**Matching a target band gap within crystals of three elements**

Using PBE in ABINIT, we compute the band gap of 16 crystals of three elements one by one until a candidate reaches 0.604 eV within 0.100 eV.

We list the mean nearest-neighbour distance of all candidates, taken from earlier calculations, in the table below.

| candidate | structure | mean nearest-neighbour distance (Å) |
|---|---|---|
| MnPtAs | half-Heusler | 2.605 |
| BaReH9 | P6_3/mmc | 1.795 |
| Al5InN6 | R3 | 1.925 |
| Si5PbC6 | P3m1 | 1.912 |
| GaAlAs2 | R3m | 2.483 |
| ZrSnC2 | P-4m2 | 2.207 |
| GaIn3P4 | P-43m | 2.479 |
| ScInO3 | P6_3/mmc | 2.103 |
| ZrHf2B6 | R-3m | 2.054 |
| LiHS | Pcca | 1.735 |
| SnC2O6 | C222 | 1.448 |
| GaAlN2 | Pmn2_1 | 1.917 |
| Ag2AuIr | Pmm2 | 2.818 |
| Cd3Te2S | I-4m2 | 2.735 |
| AlRu2W | P4/mmm | 2.626 |
| In2PN | P3m1 | 2.298 |

The choice of candidates follows a trend seen in earlier results for crystals of three elements. In these, a larger mean nearest-neighbour distance usually comes with a smaller band gap.

GaAlN2 comes first, with a calculated band gap of 2.763 eV. The result lies above the target, which points to GaAlAs2 with its larger mean nearest-neighbour distance of 2.483 Å. It yields 0.673 eV. The crystal thus meets the target of 0.604 eV, and no further candidate is needed.